Which pressure brings La2ScAlO6 (P4/mmm) to the desired density

At which pressure does the density of La2ScAlO6 (P4/mmm) reach 6.117 g/cm³, within 0.010 g/cm³? To answer this I ran calculations with MACE-MPA-0 in MACE 0.3.16. Only the settings 0, 1.5, 3 and 6 GPa can be run, and no values in between.

The calculation at 0 GPa, the first of the series, gave 6.022 g/cm³.

It is known that pressure raises the density. As the value was too low, the next run used 1.5 GPa, and the result was 6.073 g/cm³.

Drawing a straight line through the last two results, one arrives at about 2.8 GPa. The closest setting available is 3 GPa, and it gave 6.122 g/cm³.

With this result the target is met within the tolerance, after three runs.

Below is a table of all the runs mentioned, kept in their original order.

```
pressure (GPa),density (g/cm³)
0,6.022
1.5,6.073
3,6.122
```